To find a crystal with an ionisation energy of 6.2 eV, within 0.1 eV, among 10 single layers, the candidates are calculated successively with rSCAN in GPAW 26.7.0. Relaxation of the crystal structures was carried out in advance with PBEsol. Previous calculations supply the following values of the band gap for the candidates.

```
candidate  band gap (eV)
Al2PBr               0.7
SnPbSeS              1.3
CrGeTe3              0.5
ZrHfSnSe6            0.9
InCl                 3.0
CrPS4                1.2
InCl3                4.6
WO2                  1.6
HgPbBr4              2.4
TaRhS4               0.6
```

The choice is guided by a trend in earlier results for single layers: those with a larger band gap mostly show a higher ionisation energy.

The first candidate is WO2, for which the ionisation energy comes out as 6.6 eV.

Being too high, this value points to a crystal with a smaller band gap. CrPS4, with 1.2 eV, is calculated next and gives 6.1 eV.

This identifies the crystal sought, and the search concludes after two runs.